Screening crystals of space group Pm that contain tin for a wanted mean nearest-neighbour distance

Question: which of 11 crystals of space group Pm that contain tin has a mean nearest-neighbour distance of 2.5745 Å, within 0.0200 Å? The mean nearest-neighbour distance is calculated for one candidate at a time, with r2SCAN in the unnamed code. Candidates with their known mean atomic mass:

```
candidate       mean atomic mass (u)
NiAg5Sn2                         104
Si5SnAs8                          61
Si3Ge3Sn2                         67
Nb3Ru3Si2GeSn                     83
Nb3Co3Si2GeSn                     70
Ni2Ru2Si2GeSn                     71
Ni2Cu3AgSn2                       82
Si4Ge3SnPb3C5                     71
Ge2SnPb                          118
Si4Ge3Sn2Pb2C5                    65
SiGe6Sn                           73
```

Choice of candidate uses a trend from earlier results: among crystals of space group Pm that contain tin, those with a higher mean atomic mass mostly have a larger mean nearest-neighbour distance.

1. Run 1 is SiGe6Sn. Result: 2.4613 Å.
2. The result is below target. Next comes Ni2Cu3AgSn2, whose mean atomic mass is higher at 82 u, and it gives 2.5880 Å.

That matches. Search done after two runs.